It is to be determined at which biaxial strain in the (001) plane the density of Ta3CN2 (Amm2) is 13.9 g/cm³, with a tolerance of 0.1 g/cm³. PET-OMat-S calculations in UPET 0.3.1 are used for this. For this question, results can be obtained at -3.6, -2.4, -1.2 and 0 % only.

A first run was made at 0 %, giving 13.7 g/cm³. Because stretching a crystal usually lowers its density, a value that is too low indicates on which side the next setting should lie. The run is therefore made with -2.4 %. It gives 14.2 g/cm³. According to a straight line through the last two points, the target lies at about -1.0 %. A run at the nearest setting, -1.2 %, yielded 13.9 g/cm³. This agrees with the target of 13.9 g/cm³ within the tolerance. The search is therefore completed, after three runs.